### Reaching a chosen density in ZnCd2S3 (I-4m2) by adjusting biaxial strain in the (001) plane

Our aim is to tune the biaxial strain in the (001) plane until the density of ZnCd2S3 (I-4m2) equals 4.50 g/cm³ within 0.01 g/cm³, with every step computed using PBE in VASP. The calculations, however, can only be carried out at -3, -1.5, 0, +1.5 and +3 %, and at no other settings.

Starting at +1.5 %, we obtain 4.41 g/cm³. The result up to this point is too low. It is known that stretching a crystal usually lowers its density, so the setting has to be shifted accordingly, and with 0 % the calculation gives 4.46 g/cm³. The linear estimate based on the two most recent runs is about −1.2 %. Since −1.5 % is the nearest setting available, we calculate there and find 4.51 g/cm³. Since this is within the tolerance, no further runs are needed, and the search ends after three runs.